For ScNbO4 (P2/c), we seek the biaxial strain in the (001) plane that brings the volume per atom to 11.82 Å³, allowing a deviation of 0.02 Å³. The values come from VASP calculations with r2SCAN-L. Calculations are available at 0, +1, +2 and +3 % and at no other settings.

Starting at 0 % gives a value of 11.69 Å³. So far the result is too low. It is known that stretching a crystal usually gives it more volume, and this points the search toward +2 %. The value there is 11.96 Å³.

Fitting a straight line to the last two runs gives an estimate of about +1.0 % for the target. With +1 % as the nearest available setting, the result is 11.83 Å³. The target of 11.82 Å³ is thereby met within the tolerance, after three runs in all.